## Thickness of a film with (001) faces as a means of setting the band gap of RbCl (rock salt)

This page records a search for the thickness of a film with (001) faces that brings the band gap of RbCl (rock salt) to 5.92 eV (tolerance 0.01 eV), using HSE06 as implemented in Quantum ESPRESSO 7.5. The crystal structures used here had previously been relaxed with PBEsol. Calculations are available only at 6.5, 9.8, 13.1 and 16.4 Å.

The search begins at 16.4 Å, where the result is 6.01 eV.

The value from the first run, taken at an end of the range, was too high. Since the search cannot go further in that direction, it proceeds to 13.1 Å, where the value is 5.99 eV.

The last step went in the right direction but not far enough, so the next run is at 9.8 Å, which gives 5.96 eV.

Continuing beyond the last setting to 6.5 Å gives 5.92 eV, as the previous step had not gone far enough.

The tolerance is satisfied with this run, which concludes the search after four runs.